The aim is to find the strain along [11-20] under uniaxial stress at which the minimum direct gap of W4Se7S (P3m1) reaches 1.151 eV, to within 0.008 eV. This is determined from calculations with PBE+D3(BJ) in GPAW. Results can only be obtained for -3, -2, -1 and 0 %.

The initial calculation, at 0 %, returns 1.092 eV. A value below the target from the first run, taken at an end of the range, leaves only one direction open. Next in that direction is -2 %, with a result of 1.203 eV. The last two runs, joined by a straight line, reach the target at approximately -1.1 %. The next run is therefore at -1 %, which gives 1.147 eV. That is close enough to the target of 1.151 eV, and the search stops after three runs.